**Locating the strain along [001] under uniaxial stress that sets the uniaxial stress of Au3Pd (I4/mmm)**

Calculations with r2SCAN in VASP were used to find the strain along [001] under uniaxial stress at which Au3Pd (I4/mmm) has a uniaxial stress of -0.27 GPa, within 0.05 GPa. The accessible settings are restricted to -1.5, -0.75, +0.75 and +1.5 %.

The starting point was +0.75 %, which gave 0.27 GPa.

So far the result is too high. It is known that more stretching needs more tensile stress. The search therefore moves to -0.75 %. There the value is -0.26 GPa.

This lies within the tolerance of the target value. No further runs are needed.